At which share of N replaced by C does the lattice parameter c of AlGa5P2N4 (Cm) come to 8.07 Å, within 0.01 Å? Calculations with PET-MAD-S 1.6+D3(BJ), carried out in UPET, are used to answer this. The settings for which runs can be made are limited to 0, 8.33, 12.5 and 25 %. Values between or beyond these cannot be calculated.

The first run, at 8.33 %, gives 8.12 Å. The result lies above the target, and one run alone does not indicate the direction of change. A second run at 0 % gives 8.07 Å. The result agrees with the target of 8.07 Å within the tolerance, so the search is complete after two runs.